The question is which share of W replaced by Cr gives WMo2 (CdI2 type) a lattice parameter a of 4.4236 Å, allowing 0.0020 Å. It is settled by PET-OMAD-S calculations in UPET. The data cover the settings 0, 11.11, 16.67 and 25 % and no others.

Starting at 16.67 % yields 4.4172 Å. Too low, and with only one point the trend is unknown. A run at 25 % gives 4.4044 Å. On a straight line through the previous two results the target falls at about 12.5 %. Running at 11.11 %, the nearest setting, gives 4.4237 Å. That result meets the target of 4.4236 Å within the tolerance, so no further runs are needed.